### Finding the thickness of a film with (001) faces that gives Fe (fcc) a target surface energy

Which thickness of a film with (001) faces gives Fe (fcc) a surface energy of 3.81 J/m², to within 0.01 J/m²? Runs with PET-MAD-S 1.6 in UPET settle the question. You can run the calculation only at 5.1, 8.5, 11.9 and 15.3 Å.

You start at 11.9 Å and obtain 3.63 J/m². The value is below the target. A single run gives no direction, so you try 15.3 Å next and get 3.62 J/m². The direction was wrong. A run at 5.1 Å, on the opposite side, gives 3.81 J/m². The value is within the tolerance, and the search ends after three runs.